**Finding the pressure that gives Li5Cl2F3 (R-3m) a chosen band gap**

At what pressure does the band gap of Li5Cl2F3 (R-3m) come to 5.60 eV, within 0.01 eV? I answered this with LAK calculations in VASP. All structures had first been relaxed with r2SCAN, and these relaxed structures were then used for the calculations. It should be said that runs could only be carried out at 0, 1.5, 3 and 6 GPa, and no intermediate settings were considered.

I started at 0 GPa, which gives 5.48 eV. The first run used the setting at one end of the available range, and the value it gave was too low. This meant that only the settings on one side of it were left to try, so the next run used 1.5 GPa, which gave 5.55 eV.

The last two runs, joined by a straight line, point to about 2.6 GPa. At 3 GPa, the closest setting to that, the value is 5.60 eV. This lies close enough to the target of 5.60 eV, and the search was therefore stopped after three runs.